**Finding the biaxial strain in the (001) plane at which SiO2 (rutile) has the required minimum direct gap**

The aim is to find the biaxial strain in the (001) plane at which the minimum direct gap of SiO2 (rutile) comes to 6.4 eV, within 0.1 eV, using r2SCAN calculations in Quantum ESPRESSO. Structures used here come from an earlier relaxation with PBE. The accessible settings are limited to -3.6, -2.4, -1.2 and 0 %, and no intermediate values can be run.

The first run, at −2.4 %, gives 6.1 eV.
The result lies below the target, but one run cannot tell which way to move. At −3.6 %, the second run gives 6.4 eV.
This meets the target of 6.4 eV within the tolerance, and no further runs are needed after two runs.